### Selecting from crystals that contain chromium by maximum zone-centre phonon frequency without LO shift

We look among 9 crystals that contain chromium for one with a maximum zone-centre phonon frequency without LO shift of 576.43 cm⁻¹, within 20.00 cm⁻¹. The candidates are calculated one after the other with SevenNet-l3i5, using SevenNet. The table below lists the bulk modulus of each candidate, taken from earlier calculations.

```json
[
  {"candidate": "MnCrS2 (P4/mmm)", "bulk modulus (GPa)": 75.5},
  {"candidate": "HfCrSb2 (P-3m1)", "bulk modulus (GPa)": 63.3},
  {"candidate": "ZrHfCrN3 (Imm2)", "bulk modulus (GPa)": 218.5},
  {"candidate": "ZnCr4SnC2 (P-6m2)", "bulk modulus (GPa)": 156.0},
  {"candidate": "Hf3CrMo2N6 (P3m1)", "bulk modulus (GPa)": 237.8},
  {"candidate": "TiCr4CN4 (P3m1)", "bulk modulus (GPa)": 340.3},
  {"candidate": "CrMoC2 (R-3m)", "bulk modulus (GPa)": 323.6},
  {"candidate": "Ba2TiCrO6 (P4/mmm)", "bulk modulus (GPa)": 151.8},
  {"candidate": "CrFeCo6Si8 (R3)", "bulk modulus (GPa)": 191.7}
]
```

Earlier results for crystals that contain chromium show that those with a higher bulk modulus mostly have a higher maximum zone-centre phonon frequency without LO shift. This guides the choice of the next candidate.

First, Ba2TiCrO6 is calculated, giving 473.54 cm⁻¹. Since the value falls short of the target, the next candidate should have a higher bulk modulus. This is CrFeCo6Si8, at 191.7 GPa, which yields 436.48 cm⁻¹. The result for CrFeCo6Si8 runs against the expected tendency and moves away from the target. Other things besides bulk modulus must play a part, so the search continues. As the result lies below the target, the next choice is Hf3CrMo2N6, with a higher bulk modulus of 237.8 GPa. It gives 573.65 cm⁻¹. This crystal meets the requirement, and the search is complete.